# Matching a wanted longitudinal speed of sound within a set of crystals of space group C2/m that contain sulfur

In this section, 11 crystals of space group C2/m that contain sulfur were searched for one with a longitudinal speed of sound of 3.7 km/s to within 0.1 km/s. The runs were made one after another with PET-MAD-S 1.6 in UPET. The table below lists the mean nearest-neighbour distance of the candidates, taken from earlier calculations.

\begin{tabular}{lr}
\hline
candidate & mean nearest-neighbour distance (Å) \\
\hline
TiZnTl2S4 & 2.586 \\
BaW2S6 & 2.421 \\
Zr2TiSnS8 & 2.505 \\
Pb4TeSe2S & 3.073 \\
Cd8Se5S3 & 2.768 \\
Zn3Sb2S2Cl8 & 2.458 \\
Cd6Te3Se2S & 2.873 \\
Pb4Te2SeS & 3.098 \\
SnPbTeS & 3.012 \\
Sn6Te2Se3S & 2.994 \\
AlWS4 & 2.312 \\
\hline
\end{tabular}

Among crystals of space group C2/m that contain sulfur, a larger mean nearest-neighbour distance had mostly gone with a lower longitudinal speed of sound in earlier results. The choice of candidates followed this trend. Starting with Pb4Te2SeS, the calculation gave 3.1 km/s. Too low a value led to Cd6Te3Se2S, whose mean nearest-neighbour distance of 2.873 Å was smaller. The calculation gave 3.7 km/s. This crystal matched the target, and the search was complete after two runs.